## Finding a crystal with a given ionisation energy among films that contain zirconium

Goal: among 12 films that contain zirconium, find one whose ionisation energy is 8.799 eV within 0.100 eV. Method: HSE06@PBE calculations in GPAW, one candidate after another. All structures had first been relaxed with r2SCAN. The properties were then calculated with another method.

Before choosing, we collect what is already known. Earlier calculations provide the band gap for each candidate:

```
candidate,crystal structure,film,band gap (eV)
ZrSO(100),P4/nmm,5.4 Å,2.7
ZrGeO4(001),I4_1/a,7.9 Å,5.8
ZrBN2Cl(100),I-4m2,5.9 Å,3.4
ZrSeO(100),P4/nmm,9.1 Å,2.0
ZrSe2(100),Pca2_1,13.3 Å,1.7
ZrSeS(110),Imma,8.0 Å,1.5
BaZrS3(100),Pnma,3.5 Å,1.9
Cs2ZrI6(111),Fm-3m,6.7 Å,3.3
ZrHfS4(100),I-4m2,5.1 Å,2.4
ZrHfO4(010),Pc,15.7 Å,5.7
ZrHf3O8(100),Cmmm,10.3 Å,4.6
ZrO2(010),P2_1/c,10.4 Å,3.5
```

Among films that contain zirconium, a larger band gap mostly goes with a higher ionisation energy, as earlier results show. We use this to choose among the candidates.

1. The first calculation is for ZrSe2(100) and gives 4.560 eV.
2. To raise the result, we choose a larger band gap. The candidate ZrGeO4(001) (5.8 eV) gives 8.745 eV.

The result lies within the tolerance around the target, which makes this crystal the answer to the search.